### Reaching a wanted minimum direct gap in ZrTiPb2O6 (R3m): a scan of the biaxial strain in the (0001) plane

At which biaxial strain in the (0001) plane does the minimum direct gap of ZrTiPb2O6 (R3m) come to 2.736 eV, within 0.003 eV? This is answered with calculations using PBEsol in GPAW 26.7.0. At settings other than -1.6, -0.8, 0, +0.8 and +1.6 %, no runs could be done.

The first run, at 0 %, gives 2.686 eV. Too low so far, and with only one run the direction is not known. A second run at -1.6 % gives 2.737 eV. The result lies close enough to 2.736 eV to count as a match, and the search stopped here. If the runs are interpolated, the setting for exactly 2.736 eV is about -1.569 %.